## Search over biaxial strain in the (0001) plane for a chosen density of Ti2PBr (P-6m2)

I search for the biaxial strain in the (0001) plane that gives Ti2PBr (P-6m2) a density of 5.00 g/cm³ (tolerance 0.01 g/cm³), calculating with PBE in GPAW. The settings available to me are -1, 0, +1 and +2 %, and no others.

At -1 % the first run gives 5.08 g/cm³.

Stretching a crystal usually lowers its density. With the current value too high, that points me to +1 %, and the run there gives 4.93 g/cm³.

The linear estimate from the last two runs is about +0.1 %. Nearest setting available: 0 %. Result: 5.00 g/cm³.

That is inside the tolerance, and I need no further runs.